### Finding the pressure that gives Li2HfF6 (P-31m) a chosen density

What pressure brings the density of Li2HfF6 (P-31m) to 5.604 g/cm³? We accept anything within 0.030 g/cm³ and find it with r2SCAN calculations in the unnamed code. The settings we can run are 0, 3, 6 and 9 GPa, and those are the only ones available to us.

At 0 GPa, our first calculation comes out at 5.205 g/cm³. The value so far is too low. We know that pressure raises the density, so the next setting should be on the side this points to. That is 3 GPa, and it gives 5.420 g/cm³. If we draw a straight line through the last two points, it hits the target near 5.6 GPa. So we run at 6 GPa, the closest available setting, and get 5.604 g/cm³. This result is close enough to the target of 5.604 g/cm³, which ends the search.